Target: a band gap of 0.588 eV for CdTe (wurtzite), within 0.005 eV, reached by adjusting the shear strain between [11-20] and [1-100]. Method: PBEsol, in VASP. Calculations are available only at the following settings: 0, +1.5, +3 and +4.5 %.

The first run, at 0 %, gives 0.684 eV.
The value obtained at the extreme setting used first is too high. This leaves only the settings on one side to be examined, beginning with +3 %, for which the calculation gives 0.622 eV.
The last two runs, joined by a straight line, point to roughly +4.6 %. The closest setting that can be used is +4.5 %, and it yields 0.588 eV.
This value satisfies the tolerance, so the protocol stops at this point.